Target: a surface energy of 0.515 J/m², within 0.020 J/m². Candidates: 8 films with (001) faces that contain bismuth. Method: r2SCAN in VASP 6.6.1, one candidate per run. For each candidate, the mean nearest-neighbour distance is known from earlier calculations. The values are as follows.

```
candidate	crystal structure	film	mean nearest-neighbour distance (Å)
CaBi2(001)	Cmcm	11.3 Å	3.203
NaBiF6(001)	Fm-3m	13.0 Å	2.034
LuBi(001)	rock salt	12.3 Å	3.065
Ni3Sn2Bi2(001)	C2/m	10.5 Å	2.571
BiVO4(001)	I4_1/a	8.7 Å	1.830
BiS2(001)	C2/m	13.2 Å	2.401
LaBi(001)	rock salt	19.7 Å	3.297
BiPO4(001)	Cmcm	7.2 Å	1.664
```

Earlier results for films with (001) faces that contain bismuth show that a larger mean nearest-neighbour distance mostly goes with a higher surface energy. This guides the choice.

The search begins with BiS2(001), which gives 0.158 J/m². Since this is too low, a crystal with a larger mean nearest-neighbour distance is taken next: LaBi(001), with a mean nearest-neighbour distance of 3.297 Å, which gives 0.512 J/m². This crystal matches the target of 0.515 J/m². No further candidates are needed.